**Target volume per atom for Al2O3 (C2/m): search over biaxial strain in the (001) plane**

This search targets a volume per atom of 9.85 Å³, within 0.03 Å³, for Al2O3 (C2/m), varying the biaxial strain in the (001) plane. All runs use PBE in VASP. Calculations are available only at the following settings: 0, +1.5, +3 and +4.5 %.

The first run, at +3 %, gives 10.11 Å³. It is known that stretching a crystal usually gives it more volume. As the value was too high, the search moved to +1.5 %, and the result was 9.87 Å³. The deviation from the target is within the tolerance. The search therefore ends.